# Tuning the maximum atomic spin moment of Mn2Te3 (R-3c) by biaxial strain in the (0001) plane

At which biaxial strain in the (0001) plane does the maximum atomic spin moment of Mn2Te3 (R-3c) come to 2.487 μB, within 0.020 μB? Calculations with PBEsol in GPAW answer this. Runs are available only at the following settings: -1.6, -0.8, 0, +0.8 and +1.6 %.

At -1.6 %, the starting point, the result is 2.371 μB. A first run at the edge of the range gave too low a value. There is nothing further out to try, so the search moves inward to -0.8 %, which yields 2.437 μB.

The last two runs, joined by a straight line, give an estimate of about -0.19 %. The next run therefore goes to 0 %, the nearest available setting, giving 2.519 μB. Between -0.8 % and 0 % there is no available setting, and neither of them comes within the tolerance of the target. The target, 2.487 μB, still lies between their two results. The closer of the pair is 0 %, at 2.519 μB, and a straight-line estimate places the target at about -0.31 %.